# Which of the crystals that contain chromium has the required Young's modulus?

The task is to find, among 10 crystals that contain chromium, a crystal whose Young's modulus is 173 GPa within 10 GPa. Each candidate is calculated in turn with PET-OMat-S, using UPET. For each candidate the volume per atom has been calculated before, and the values are listed in the table.

```
candidate          volume per atom (Å³)
CrMoN2 (P6_3/mmc)                  9.06
HfTaCrN3 (P3m1)                   10.32
CrMoSe2C2 (P2/m)                  14.77
NbCr4C5 (R-3m)                     9.10
CrSi2 (P6_422)                    11.87
Ta3CrMo2N6 (C2/m)                 10.20
CrMo3CN3 (Pm)                      9.75
Cr3Ga2W3 (Pmm2)                   14.11
Cr2WSi6 (C222)                    12.55
CrNiGe (P6_3/mmc)                 12.77
```

In earlier results for crystals that contain chromium, those with a larger volume per atom have mostly had a lower Young's modulus, so we choose candidates with this in mind.

We begin with NbCr4C5, and its Young's modulus is found to be 351 GPa. To bring the value down, we move to Cr2WSi6, whose volume per atom of 12.55 Å³ is larger. Its result is 329 GPa. Too high, so a larger volume per atom is wanted. We take CrMoSe2C2 (14.77 Å³), which yields 177 GPa. This is the crystal we were looking for, so the search ends here.